Using PBE+U calculations in VASP, one crystal at a time, we look among 8 crystals of space group Cmce for a formation energy of -0.69 eV/atom, within 0.06 eV/atom.

For each candidate, the volume per atom has been calculated before, and we gather these values in the table below.

```
candidate   volume per atom (Å³)
CsBaCrO3                   20.15
RbBaFeO3                   19.11
RbSrCrO3                   17.49
Ba2Eu2As2O                 30.95
Eu3GaSn2Sb                 34.01
RbBaCrO3                   19.27
KBaCrO3                    18.68
Cd4Ni2O7                   12.43
```

Earlier results for crystals of space group Cmce show that those with a larger volume per atom mostly have a higher formation energy, and we use this to guide the choice among the candidates. The search opens with RbSrCrO3, whose formation energy is -2.27 eV/atom. Since the result is too low, we choose Eu3GaSn2Sb, whose volume per atom of 34.01 Å³ is larger. The calculation gives -0.54 eV/atom. If the last two results are joined by a straight line, the target falls at a volume per atom of about 32.58 Å³. The remaining candidate closest to this is Ba2Eu2As2O, with 30.95 Å³, and we find -1.59 eV/atom. Having completed three runs, we can state the outcome of the exercise. The rule of the search, read against the results obtained, requires a volume per atom between 30.95 Å³ and 34.01 Å³ if the crystal is to reach -0.69 eV/atom. Since none of the remaining candidates has a volume per atom in that range, the search stops here without a match, the nearest result being -0.54 eV/atom for Eu3GaSn2Sb.